# LaVO4 (I4_1/amd): setting the volume per atom by changing the pressure

For LaVO4 (I4_1/amd), the pressure is changed until the volume per atom is 15.13 Å³, within 0.03 Å³. All runs are done with CHGNet 0.3.0 in the chgnet package. Only the values 0, 1.5, 3 and 4.5 GPa can be sampled in the calculations.

At 0 GPa, the first run gives 15.57 Å³. The value so far is too high. We know that pressure lowers the volume per atom. The next run therefore used 1.5 GPa. It gave 15.33 Å³.

From a straight line through the last two points, the target lies at about 2.7 GPa. The run at 3 GPa gives 15.13 Å³. The value is within the tolerance. No further runs are needed. The search took three runs.